NiO2 (P-3m1): finding the biaxial strain in the (0001) plane that gives the wanted band gap

Goal: a band gap of 0.821 eV for NiO2 (P-3m1), within 0.008 eV, by adjusting the biaxial strain in the (0001) plane. Calculations: PBE+D3(BJ), VASP. The only settings available for runs are -1.5, -0.75, 0, +0.75 and +1.5 %.

I started at 0 %, which gives 0.789 eV. Since the result is too low and I could not yet tell which way to move, I tried +0.75 %: 0.748 eV. Drawing a straight line through the last two results puts the target near -0.59 %. So next is -0.75 %, giving 0.823 eV. That is close enough to 0.821 eV, so I ended the search here.